We want to find, among 10 crystals that contain chlorine, one with a volume per atom of 27.93 Å³ give or take 0.20 Å³. Each candidate is calculated in turn using VASP with PBEsol. To guide the choice, here is the known mean atomic mass of each candidate.

| candidate | structure | mean atomic mass (u) |
|---|---|---|
| K4NaCl5 | Immm | 35.7 |
| Ca3AsCl3 | Pm-3m | 43.1 |
| Bi2SbCl | R-3m | 143.8 |
| CsAg2BrCl2 | Cmcm | 83.2 |
| KS3Cl | R3m | 34.1 |
| RbICl2 | R-3m | 70.8 |
| Cs4IClF2 | P4/mnc | 91.5 |
| Li2Cu2AgCl5 | C2/m | 42.6 |
| Sr3PCl3 | Pm-3m | 57.2 |
| LaTlAsCl | R3m | 113.4 |

Among crystals that contain chlorine, a higher mean atomic mass has mostly gone with a larger volume per atom in earlier results, and the search uses this to choose candidates.

We start with CsAg2BrCl2, which gives 30.52 Å³.

Too high, so we pick a candidate with a lower mean atomic mass. Sr3PCl3 has 57.2 u and gives 30.22 Å³.

Above target. Going to a lower mean atomic mass, we calculate K4NaCl5 (35.7 u) and get 28.79 Å³.

The result is above the target. Next is KS3Cl, whose mean atomic mass is lower at 34.1 u, and it comes out at 27.95 Å³.

The result lies within the tolerance, which makes this crystal the answer.